Among 12 crystals that contain indium, we search for one with a band gap of 1.69 eV, within 0.10 eV. Candidates are calculated one at a time with HSE03 in VASP. The calculations use structures relaxed with PBEsol. For all candidates, the mean atomic mass is known beforehand:

| candidate | structure | mean atomic mass (u) |
|---|---|---|
| ScInN2 | P3m1 | 47 |
| AlIn2As3 | P-3m1 | 80 |
| AlIn3As3P | P3m1 | 78 |
| In5BiSb4 | R3m | 127 |
| YGaInN3 | C2/m | 53 |
| Al3InN4 | Cm | 31 |
| Y2Sc2InN5 | Cm | 45 |
| AlGa2InAs4 | P-4m2 | 73 |
| InBN2 | R3m | 38 |
| Sc9Al2InN12 | C2/m | 31 |
| InBN2 | P3m1 | 38 |
| AlGaIn2O6 | R3 | 42 |

The choice is guided by earlier results for crystals that contain indium: where the mean atomic mass is higher, the band gap is mostly smaller.

The search begins with AlIn2As3, at 0.00 eV. The value is below the target. A candidate with a lower mean atomic mass, InBN2 (R3m) at 38 u, gives 1.69 eV. This is within tolerance of the target, 1.69 eV, so this crystal is the one sought. The search took two runs.